### Search over pressure for a given static permittivity of SnSiO4 (P2_1/c)

The question is at which pressure the static permittivity of SnSiO4 (P2_1/c) comes to 14.2, within 0.1. The runs use PBEsol in VASP 6.6.1. Runs are possible only at 0, 2, 4 and 8 GPa.

Run 1 is at 2 GPa. It gives 14.6. This is too high. The direction is not yet known, so a second run is made at 8 GPa. It gives 13.7. From the last two runs, a straight line puts the target at about 4.7 GPa. At 4 GPa, the closest setting, the run gives 14.2. This lies within the tolerance. The search is complete after three runs.